## Matching the volume per atom of Si (diamond) to a target value through the biaxial strain in the (110) plane

For Si (diamond), the biaxial strain in the (110) plane giving a volume per atom of 20.89 Å³ (within 0.04 Å³) is determined by a series of PBEsol runs in SIESTA 5.4.2. Calculations are available for 0, +0.75, +1.5 and +2.25 % only.

At 0 %, the first run yields 20.40 Å³. The result is too low, and stretching a crystal usually gives it more volume. The next setting is therefore +1.5 %, for which 20.86 Å³ is obtained. This result lies within the tolerance, so no further runs are made.